At what thickness of a film with (001) faces does Co2NiSi6 (Immm) have a mean nearest-neighbour distance of 2.302 Å, within 0.001 Å? Calculations with MACE-MPA-0 in MACE 0.3.16 answer this. The data cover the settings 5.6, 11.2, 16.8 and 22.5 Å and no others.

At 5.6 Å, the starting point, the result is 2.297 Å.

Too low a value at the very first setting, which lies at one end of the range, leaves settings on one side only. Of these, 11.2 Å is tried next and gives 2.302 Å. With that, the result lies within the tolerance, and the search stops after two runs.